## Dependence of the density of WO3 (P4/ncc) on pressure

For WO3 (P4/ncc), the aim is a density of 7.72 g/cm³ within 0.02 g/cm³, reached by varying the pressure. The runs use vdW-DF-C09 in SIESTA 5.4.2. Calculations are available only at the settings 0, 2, 4 and 8 GPa.

At 0 GPa, the initial run gives 7.26 g/cm³. It is known that pressure raises the density. As the result so far is too low, the search moves to 4 GPa, where the value is 7.52 g/cm³.

A straight line through the last two runs reaches the target at about 7.1 GPa. The nearest available setting is 8 GPa, which gives 7.73 g/cm³. This satisfies the tolerance, which concludes the search.